### Adjustment of thickness of a film with (100) faces for a prescribed electron affinity of MgZnO2 (Pmn2_1)

At which thickness of a film with (100) faces does the electron affinity of MgZnO2 (Pmn2_1) reach 3.58 eV, within 0.01 eV? This is determined by calculations with PBE in CP2K. No settings other than 5, 6.6, 8.3 and 9.9 Å were considered in the calculations.

First, a run at 9.9 Å is performed, giving 3.81 eV.

A value that was too high was obtained in the first run, which used one of the two extreme settings. The remaining candidates all lay on one side, and 8.3 Å was taken next. The result was 3.75 eV.

Since the target was approached but not reached, the setting is moved further, to 5 Å. This gives 3.58 eV.

The deviation from the target is within the tolerance. The search was therefore closed.